## Finding the strain along [11-20] under uniaxial stress at which HfSnS4 (P-3m1) reaches a target transverse strain

The aim here is to find the strain along [11-20] under uniaxial stress at which the transverse strain of HfSnS4 (P-3m1) equals -0.14 % to within 0.03 %. The calculations use r2SCAN+D3(BJ) as implemented in GPAW. Calculations are available only at -1.6, -0.8, +0.8 and +1.6 %.

The initial run is made at -1.6 % and gives 0.35 %.

So far the value is too high. It is known that a crystal that is stretched in one direction usually shrinks across it. The next run accordingly used +0.8 % and obtained -0.16 %.

With this result inside the tolerance, the search is complete.

Interpolation between the runs places the exact value of -0.14 % at about +0.706 %.